For Si4GeC3 (P-43m), we look for the biaxial strain in the (001) plane that brings the mean nearest-neighbour distance to 1.9895 Å, allowing a deviation of 0.0010 Å, and we do so by running PBE calculations in GPAW 26.7.0. The calculations, however, can be carried out only at -3, -2, -1 and 0 %, so any answer has to come from among these settings.

We begin at 0 %, where the calculation yields 2.0089 Å. We know that stretching a crystal usually moves its atoms apart. With the current value too high, this points us toward -1 %, and the run there gives 1.9995 Å.

A straight line through the last two runs reaches the target at about -2.1 %. The nearest available setting is -2 %, which gives 1.9901 Å. This meets the target of 1.9895 Å within the tolerance, which brings the search to an end.